We look for the crystal among 9 crystals that contain cerium whose formation energy is -1.115 eV/atom, within 0.070 eV/atom, and calculate the formation energy of one candidate at a time with PBEsol in GPAW 26.7.0. For every candidate, the mean atomic mass is available beforehand and appears in the table below.

| candidate | structure | mean atomic mass (u) |
|---|---|---|
| Ce2GaSb4As | Cmmm | 113.99 |
| Ba2CeMoS6 | P4/mmm | 70.31 |
| Ce2BiSb | R-3m | 152.75 |
| LaCeCl6 | P-6 | 61.47 |
| CeS | rock salt | 86.09 |
| Ce2HfO6 | P-3m1 | 61.64 |
| CeFeSi | P4/nmm | 74.68 |
| CeIr3 | R-3m | 179.19 |
| LaCeRu4 | F-43m | 113.88 |

Earlier results for crystals that contain cerium show that those with a higher mean atomic mass mostly have a higher formation energy, and this guides the choice of the next candidate.

For the first candidate, LaCeRu4, the calculation gives -0.143 eV/atom.

The value lies above the target, and CeFeSi, with a lower mean atomic mass of 74.68 u, comes next. The calculation yields -0.628 eV/atom.

To bring the result down, the next candidate is LaCeCl6, whose mean atomic mass of 61.47 u is lower. It gives -2.396 eV/atom.

From the last two results, a linear estimate places the target at a mean atomic mass of about 71.04 u. We choose Ba2CeMoS6, whose mean atomic mass of 70.31 u is nearest, and obtain -1.439 eV/atom.

This search ends without success. Judging by the guiding rule and the results to date, the wanted crystal should show a mean atomic mass from 70.31 u to 74.68 u. The candidates not yet tried all lie outside that interval. The closest value comes from Ba2CeMoS6: -1.439 eV/atom.